At which pressure does the minimum direct gap of Te (R-3) come to 0.56 eV? The tolerance is 0.02 eV. Runs are done with PBEsol+D3 in GPAW. Relaxation of the structures preceded these runs and used HSE06. The choice is limited to 0, 0.5, 1 and 2 GPa. Runs at other settings are not possible.

At 0 GPa, the first calculation gives 0.88 eV. Run one was at an extreme setting. The value was above the target. Only one direction is left to search. 1 GPa was tried next. Result: 0.55 eV. The target was 0.56 eV. This result is within the tolerance. No further runs are needed.